**Finding the pressure at which CaMg3Se4 (Cm) reaches a target density**

At which pressure does the density of CaMg3Se4 (Cm) come to 3.59 g/cm³, within 0.02 g/cm³? Calculations with LDA, run in CP2K 2026.2, are used to settle this. Runs are possible only at the following settings: 0, 1, 2 and 3 GPa.

The initial run is made at 0 GPa and returns 3.21 g/cm³. It is known that pressure raises the density. With the value so far too low, the workflow continues on the side this indicates and calculates 1 GPa, which yields 3.52 g/cm³.

The value approached the target but did not reach it, so the next run is made further along, at 2 GPa, giving 3.59 g/cm³. After three runs, the setting 2 GPa gives 3.59 g/cm³, close enough to 3.59 g/cm³ to end the search.